At which pressure does the Drude plasma energy of Co (fcc) reach 7.610 eV, within 0.010 eV? Calculations with PBEsol in GPAW 26.7.0 answer this. Calculations can be done for 0, 5, 10 and 20 GPa and for no other setting.

The first run, at 0 GPa, gives 7.502 eV. The first run at an extreme setting gave a value that was too low. This leaves settings on one side only. We therefore try 10 GPa. The result is 7.617 eV. This falls within the tolerance of the target value, 7.610 eV. The search ends after two runs.